The question is which of 13 crystals of four elements has a volume per atom of 14.5 Å³, within 0.3 Å³. The volume per atom is calculated with PBEsol in Quantum ESPRESSO, one candidate at a time.

The mean atomic mass of each candidate is already known and is listed in the following table.

| candidate | structure | mean atomic mass (u) |
|---|---|---|
| BaSrZr2O6 | Fm-3m | 50 |
| Sc2SiGeO7 | Cm | 28 |
| CdFeTeO | Pmmm | 78 |
| Au2PdPbO4 | I-4m2 | 96 |
| Co3RuSi2Ge2 | Cm | 60 |
| MnCdSeS | R3m | 70 |
| MnFeNi5Pd | P4/mmm | 64 |
| Y2ScAlN4 | C2/m | 38 |
| TiTaAlMo | P4mm | 88 |
| Sr2TiPbO6 | I4/m | 53 |
| TaNb3P3N | Pm | 71 |
| ZnCdSnTe3 | P3m1 | 113 |
| Li5MoAs2N | P4/mmm | 33 |

In earlier results for crystals of four elements, the mean atomic mass and the volume per atom mostly rise together, and this relation guided which candidate came next.

The search begins with MnCdSeS, which gives 19.4 Å³.

Since the value exceeds the target, the next candidate is BaSrZr2O6, whose mean atomic mass is lower at 50 u. Its result is 14.4 Å³.

This crystal is therefore the one that was sought, and the search ended there.